For Li3NbS4 (P-43m), the volume per atom should reach 27.5 Å³, give or take 0.1 Å³. The setting varied is the biaxial strain in the (001) plane, and each run uses PBEsol in VASP 6.6.1. Runs are available only at the following settings: 0, +0.75, +1.5 and +2.25 %.

Starting at 0 %, the calculation gives 27.1 Å³. Going to +1.5 % is the natural next step, because the value is too low and stretching a crystal usually gives it more volume. The run at +1.5 % gives 27.9 Å³.

A straight line through the last two runs reaches the target at about +0.75 %. The nearest available setting is +0.75 %, which gives 27.5 Å³. This result is close enough to the target of 27.5 Å³, and the search stops after three runs.